Using PBE in GPAW 26.7.0, we calculate the density of 14 crystals that contain lanthanum one by one until we find a value within 0.2 g/cm³ of 6.9 g/cm³.

We already have the mean atomic mass for all candidates, as listed here.

| candidate | mean atomic mass (u) |
|---|---|
| LaLuSn6 (P4/mmm) | 128 |
| RbLaIrO4 (I4mm) | 69 |
| RbLaCl4 (R-3m) | 61 |
| La2WS6 (R-3) | 73 |
| LaPd2Si3 (P6/mmm) | 73 |
| LaS (rock salt) | 85 |
| La5LuO9 (P3m1) | 68 |
| La2Be3As2P2 (Amm2) | 57 |
| LaAl4 (I4/mmm) | 49 |
| LaYCo6Sn4 (P6/mmm) | 88 |
| LaPdRuSn2 (I-4m2) | 117 |
| LaCr2BO6 (R32) | 35 |
| LaAu3 (P4/mmm) | 182 |
| NaLaHf2O6 (Fm-3m) | 61 |

Among crystals that contain lanthanum, a higher mean atomic mass has mostly gone with a higher density in earlier results, and this guides which candidate to try next.

First up is LaAl4, with a calculated density of 3.8 g/cm³.

Since the value is too low, the next choice is LaYCo6Sn4, whose mean atomic mass of 88 u is higher. It yields 8.2 g/cm³.

Since the value is too high, the next choice is RbLaIrO4, whose mean atomic mass of 69 u is lower. It yields 7.8 g/cm³.

That is above the target, so the next candidate should have a lower mean atomic mass: La2Be3As2P2, whose mean atomic mass is 57 u. It gives 4.1 g/cm³.

The last two results, joined by a straight line, indicate a mean atomic mass of about 66 u. The next candidate is therefore La5LuO9, whose mean atomic mass of 68 u is closest, and the calculation gives 7.0 g/cm³.

This crystal meets the target of 6.9 g/cm³ within the tolerance, so it is the one we were looking for, found after five runs.